## Pressure as a control on the Debye temperature of Ge (diamond)

The task is to find the pressure at which the Debye temperature of Ge (diamond) reaches 359.76 K, within 0.80 K, using PBEsol calculations in VASP 6.6.1. Runs are possible at 0, 1.5, 3, 4.5 and 6 GPa only, so the answer has to be one of these settings.

The search begins at 1.5 GPa, with a result of 355.16 K. Since the value is below the target and a single run gives no direction, a second run follows at 0 GPa, giving 349.95 K.

A straight line through the last two runs reaches the target at about 2.8 GPa. The nearest available setting is 3 GPa, which gives 359.53 K. With this value inside the tolerance, the search stops after three runs.